The question was at which biaxial strain in the (010) plane the volume per atom of ZrHfTi2N4 (Pmmm) reaches 10.76 Å³, within 0.02 Å³. It was answered by calculations with PBE in VASP. The settings at which runs are possible are limited to -0.8, 0, +0.8 and +1.6 %.

The search was started at 0 %, where 10.90 Å³ was obtained.
The run so far gave a value that is too high, and stretching a crystal usually gives it more volume. This points towards -0.8 %, which was run next and gave 10.76 Å³.
With this result the target of 10.76 Å³ is reached within the tolerance, and the search was ended after two runs.